**Picking one of the crystals of three elements by its minimum direct gap**

Which of 14 crystals of three elements has a minimum direct gap of 2.33 eV, within 0.08 eV? The minimum direct gap is computed one candidate at a time with HSE06 in the unnamed code. The crystal structures used here were relaxed with rVV10 first.

The mean atomic mass is already known for each candidate:

| candidate | structure | mean atomic mass (u) |
|---|---|---|
| WMoTe4 | P-6m2 | 131.70 |
| SiGeP2 | P3m1 | 40.67 |
| Ge3Sn5O8 | Cm | 58.71 |
| Mo3Te5Se | R3 | 111.65 |
| MoSnS4 | P-6m2 | 57.15 |
| AlB3N4 | C2/m | 14.43 |
| Sc2GeTe4 | R-3m | 96.13 |
| Mo4Te7Se | P3m1 | 113.00 |
| WMo3Te8 | P-6m2 | 124.37 |
| In2SiS3 | P-1 | 58.98 |
| CdHgS2 | P-6m2 | 94.28 |
| Sc2TeSe2 | R-3m | 75.09 |
| ZnGeO2 | P2_1/m | 42.50 |
| InBN2 | C2/m | 38.41 |

The choice uses a trend from earlier results for crystals of three elements: where the mean atomic mass is higher, the minimum direct gap is mostly smaller.

1. Sc2GeTe4 goes first and gives a minimum direct gap of 1.53 eV.
2. Fell short. Next, In2SiS3, whose mean atomic mass is lower at 58.98 u, gives 2.37 eV.

So this one matches 2.33 eV, and the search ends here.